### Dependence of the uniaxial stress of Sr3Hf2O7 (I4/mmm) on strain along [110] under uniaxial stress

This experiment determines, with SevenNet-l3i5 in SevenNet, the strain along [110] under uniaxial stress at which Sr3Hf2O7 (I4/mmm) has a uniaxial stress within 0.40 GPa of -3.60 GPa. The protocol allows calculations at -2, -1, +1 and +2 % and at no intermediate or further settings.

At -1 % the first result is -1.86 GPa. The current result is too high. It is known that more stretching needs more tensile stress, so the search moves to -2 %, where the value is -3.76 GPa. The value is within the tolerance, which ends the search after two runs.